Determination of the strain along [1-100] under uniaxial stress that yields a prescribed uniaxial stress in La2O3 (P-3m1)

Calculations with mBEEF in VASP are used to find the strain along [1-100] under uniaxial stress for which La2O3 (P-3m1) attains a uniaxial stress of 0.722 GPa, to within 0.080 GPa. The settings considered here are restricted to -1.5, -0.75, +0.75 and +1.5 %.

The search is begun at +0.75 %, where 0.305 GPa is found. It is known that more stretching needs more tensile stress. With the current value too low, the calculation was therefore repeated at +1.5 %, which yielded 0.745 GPa.

The target is thus reached within the tolerance, and the search was completed after two runs. An exact value of 0.722 GPa would correspond, by interpolation between the runs, to roughly +1.461 %.